Goal: a Young's modulus of 87.02 GPa ± 4.00 GPa among 8 crystals that contain sodium. Candidates are calculated one by one (MACE-MPA-0, MACE). Each candidate's volume per atom, taken from earlier calculations, is listed below.

```
candidate       structure  volume per atom (Å³)
NaLiFe2As2           P4mm                  15.8
NaBiS2               Cccm                  24.2
NaLiNbO2             P3m1                  13.3
CsNa2As           Heusler                  28.7
NaLi3Nb2Sb2O12         R3                  11.3
K2NaCrF6            Fm-3m                  15.3
Na2NbBiO6             R-3                  13.1
Cs2NaLiSiO4            P1                  18.2
```

Guide: for crystals that contain sodium, earlier results show a lower Young's modulus mostly where the volume per atom is larger.

First: K2NaCrF6, giving 63.48 GPa.

Too low. Next is Na2NbBiO6, whose volume per atom is smaller (13.1 Å³). Result: 129.70 GPa.

A straight line through the last two results puts the target at a volume per atom of about 14.5 Å³. Nearest among those left is NaLiNbO2 (13.3 Å³), which gives 84.35 GPa.

This crystal is therefore the answer, found after three runs.